The task: find among 14 crystals of space group Cmc2_1 one whose band gap is 2.75 eV, within 0.20 eV. I worked through the candidates one at a time with HSE06@PBE in GPAW. Before these calculations, I had relaxed the crystal structures with r2SCAN. Each candidate's mean atomic mass was available before the search:

| candidate | mean atomic mass (u) |
|---|---|
| Y3AlO6 | 38.97 |
| Zn3Te2S | 80.57 |
| Cd3TeS2 | 88.16 |
| MgCd3O4 | 53.19 |
| Ga2InAs3 | 79.84 |
| Li2S3 | 22.01 |
| Zr3N2O3 | 43.71 |
| Mg2HgSe2S | 73.20 |
| MgZn3O4 | 35.56 |
| B2O3 | 13.92 |
| Si2N2O | 20.04 |
| Cs2S3 | 72.40 |
| Mg3Se2S | 43.82 |
| Ge2N2O | 37.85 |

To pick the next candidate, I leaned on a pattern seen in earlier results for crystals of space group Cmc2_1: where the mean atomic mass is higher, the band gap is mostly smaller. The search opens with Si2N2O, whose band gap turns out to be 6.58 eV. That is too high, so next comes a crystal with a higher mean atomic mass: MgCd3O4, with 53.19 u. It gives 1.75 eV. Fitting a straight line to the last two results suggests a mean atomic mass of about 46.33 u. The nearest remaining candidate, Mg3Se2S with 43.82 u, gives 3.82 eV. The window I ended up with runs from 43.82 u to 53.19 u. That is where the mean atomic mass of the crystal I wanted ought to fall, given the rule I followed and the numbers from three runs. But none of the candidates I had yet to try has a mean atomic mass inside it. The closest was MgCd3O4, at 1.75 eV.